Out of 12 films that contain zinc we seek one whose ionisation energy is 6.30 eV to within 0.04 eV, computing the ionisation energy for one candidate at a time with r2SCAN in VASP. The table below summarises the mean nearest-neighbour distance for each candidate, taken from earlier calculations.

```
candidate        crystal structure    film  mean nearest-neighbour distance (Å)
MgZn2O3(010)                  Imm2  19.4 Å                                1.945
ZnHgTeS(11-20)                P3m1   4.3 Å                                2.383
MgZnSeS(11-20)                 R3m   4.0 Å                                2.312
ZnHgSe2(11-20)                 R3m   8.3 Å                                2.468
ZnTe(110)              zinc blende  12.8 Å                                2.611
ZnCdTe2(100)                Pmn2_1   6.8 Å                                2.650
Zn3Se2S(100)                Cmc2_1   5.9 Å                                2.355
ZnAsS(010)                    Pnma   7.4 Å                                2.313
MgZn2CdS4(010)                  Cm   9.8 Å                                2.340
ZnIn2Se4(101)                I-42m  10.2 Å                                2.476
ZnSe(110)              zinc blende  10.0 Å                                2.412
Zn2CdSe3(11-20)               P3m1   4.1 Å                                2.411
```

Among films that contain zinc, a larger mean nearest-neighbour distance has mostly gone together with a lower ionisation energy in earlier results. The search uses this as a guide. ZnAsS(010) is calculated first, and its ionisation energy is 4.98 eV. The value is too low, so the search turns to a smaller mean nearest-neighbour distance: MgZn2O3(010), at 1.945 Å, gives 6.30 eV. The result matches the target of 6.30 eV within the tolerance, and this crystal is the one sought. The search ends after two runs.